## Screening sheets that contain selenium for a target electron affinity

Among 12 sheets that contain selenium, I look for one with an electron affinity of 3.63 eV, within 0.06 eV, calculating one candidate at a time with r2SCAN+D3(BJ) in GPAW. From earlier calculations, the candidates have the following values of mean nearest-neighbour distance.

```
candidate	form	mean nearest-neighbour distance (Å)
WMoSe4	single layer	2.526
AlSe	4 layers	2.452
Hf3SeS5	2 layers	2.555
HfTeSe	single layer	2.741
GaInSeS	2 layers	2.491
Sn2Se3S	single layer	2.642
Bi2TeSe2	2 layers	2.938
Hf3Te2Se2S2	2 layers	2.634
HfSe2	4 layers	2.668
PtSnSe2S2	2 layers	2.465
HfSeS	turned 180°, Se over Hf	2.585
GaSe	turned 180°, Se over Ga	2.446
```

Among sheets that contain selenium, a larger mean nearest-neighbour distance mostly goes with a larger electron affinity, according to earlier results. That guides which candidate I try.

Hf3SeS5 goes first, at 5.09 eV.

Since the result lies above the target, I pick GaSe, whose mean nearest-neighbour distance is smaller at 2.446 Å. It gives 3.63 eV.

It falls within the tolerance, so this crystal is the one, found after two runs.